## Finding the biaxial strain in the (010) plane that gives W3MoS8 (Imm2) a wanted volume per atom

At what biaxial strain in the (010) plane does W3MoS8 (Imm2) have a volume per atom of 17.60 Å³, to within 0.03 Å³? I find out with calculations in tblite, using GFN1-xTB. The available settings are limited to 0, +0.75, +1.5 and +2.25 %. No other settings can be run.

The run at 0 % comes first and gives 17.16 Å³.

The value so far is too low. Since stretching a crystal usually gives it more volume, I move to +1.5 %, which gives 17.59 Å³.

This result lies close enough to 17.60 Å³, and the search ends after two runs.